Which crystal should we pick? The candidates are 9 crystals that contain carbon. The goal is a band gap of 2.9 eV, within 0.1 eV. We compute the band gap of each candidate separately, with HSEsol in VASP 6.6.1. A note on structures. These were relaxed with r2SCAN+rVV10 before the calculations here. Below is the known mean atomic mass of each candidate.

```
candidate         mean atomic mass (u)
SiC (P6_3/mmc)                   20.05
Te2C (Pa-3)                      89.07
Te2C (Pbcn)                      89.07
GeSiC2 (R3m)                     31.18
SnC (P6_3/mmc)                   65.36
GeC (P6_3/mmc)                   42.32
Te2C (CdI2 type)                 89.07
MgC2 (rutile)                    16.11
Te2C (Cmce)                      89.07
```

For crystals that contain carbon, past results show a trend. When the mean atomic mass is higher, the band gap is mostly smaller. We let this guide the search. First up: GeC. We get a band gap of 1.0 eV. With the result below the target, the search moved to MgC2, whose mean atomic mass is lower at 16.11 u, and obtained 3.6 eV. A linear estimate gives a mean atomic mass of about 23.17 u. We choose SiC, whose mean atomic mass of 20.05 u is the closest remaining. The calculation gives 1.6 eV. After three runs, the search stops here. The results so far and the search rule point to a mean atomic mass between 16.11 u and 20.05 u. None of the untried candidates has a value in that range. The closest result was that of MgC2, at 3.6 eV.